Share of Cd replaced by Zn and the transverse speed of sound of Cd5SeS4 (Imm2)

At which share of Cd replaced by Zn does the transverse speed of sound of Cd5SeS4 (Imm2) reach 2.79 km/s, within 0.01 km/s? Calculations with Stillinger-Weber in LAMMPS 22 Jul 2025 answer this. The available settings are 20, 60, 80 and 100 %. No others can be used.

We start at 100 %. The result is 2.55 km/s.

The search started from an extreme setting. That run gave a value that was too low. All remaining settings therefore lie on one side. The next choice was 80 %, which gave 2.65 km/s.

A straight line through the last two runs reaches the target at about 52 %. The nearest available setting is 60 %. It gives 2.71 km/s.

By a linear estimate from the last two runs, the target lies near 33 %. The closest setting is 20 %. Its result is 2.79 km/s.

This is within the tolerance, and the search ends.